**A target ionisation energy among films with (11-20) faces**

Task: find, among 11 films with (11-20) faces, a crystal whose ionisation energy is 4.99 eV (tolerance 0.04 eV). Method: PBEsol, program: Quantum ESPRESSO 7.5, one candidate per run. For each candidate, the band gap is already available from previous calculations:

| candidate | crystal structure | film | band gap (eV) |
|---|---|---|---|
| ScAlMgO4(11-20) | R3m | 6.5 Å | 3.70 |
| AlGaIn2O6(11-20) | R-3 | 7.9 Å | 1.40 |
| Mg5Zn3Hg2O10(11-20) | – | 8 Å, Hg at the surface | 1.70 |
| CdSiP2(11-20) | R3m | 7.8 Å | 0.50 |
| Ge2TeSe(11-20) | R3m | 6.1 Å | 0.46 |
| LiAlO2(11-20) | R-3m | 7.0 Å | 3.28 |
| GaIn3P4(11-20) | R3m | 6.1 Å | 0.52 |
| Al2GaInP4(11-20) | P3m1 | 9.8 Å | 1.50 |
| CdSe(11-20) | wurtzite | 8.6 Å | 1.55 |
| Cd5Te4Se(11-20) | R3m | 9.1 Å | 1.35 |
| AlGa2InSb4(11-20) | P3m1 | 11.0 Å | 0.85 |

In earlier results for films with (11-20) faces, the band gap and the ionisation energy mostly rise together: a larger band gap, a higher ionisation energy. This trend guides the search among the candidates. We start with ScAlMgO4(11-20). The result is 5.86 eV. Since the value exceeds the target, we move to a smaller band gap and take Mg5Zn3Hg2O10(11-20), whose band gap is 1.70 eV. The result is 5.00 eV. This crystal meets the target 4.99 eV within the tolerance, so it is the one sought. The search ends after two runs.